## Finding the share of Hg replaced by Mg at which HgTe (zinc blende) reaches a given lattice parameter a

The question is at which share of Hg replaced by Mg the lattice parameter a of HgTe (zinc blende) reaches 6.52 Å, within 0.01 Å. I answered it with r2SCAN calculations in the unnamed code. Runs are possible only at 0, 25, 50, 75 and 100 %.

I started at 100 %, which gives 6.47 Å. With the first run at the limit of the range giving a value that was too low, every remaining setting lies on one side of it. Next in line was 50 %, which gave 6.52 Å. That is close enough to 6.52 Å, so no further runs are needed.